Problem: at which biaxial strain in the (001) plane does the mean nearest-neighbour distance of HfW3Mo2N6 (C2/m) reach 2.166 Å, within 0.001 Å? Calculations with PBE in Quantum ESPRESSO answer this. Only the following settings are available for calculation: -3.6, -2.4, -1.2 and 0 %.

The first run, at 0 %, gives 2.183 Å. The value so far is too high. Since stretching a crystal usually moves its atoms apart, the next run uses −2.4 %. It gives 2.166 Å. The deviation from the target 2.166 Å is within the tolerance. The search ends here.